Finding the pressure that gives Si5Ge3 (Cm) the wanted density

The question for this entry: at which pressure does the density of Si5Ge3 (Cm) reach 3.760 g/cm³, within 0.010 g/cm³? We answer it with Tersoff calculations in LAMMPS. Runs are possible only at 0, 2, 4, 6 and 8 GPa.

We start at 0 GPa and get 3.550 g/cm³. The current result is too low. It helps to recall that pressure raises the density. Following that, we moved to 2 GPa, with a result of 3.627 g/cm³. The linear estimate from the two latest results is about 5.5 GPa. At 6 GPa, the nearest available setting, the result is 3.767 g/cm³. That meets the target of 3.760 g/cm³ within the tolerance, so no further runs are needed.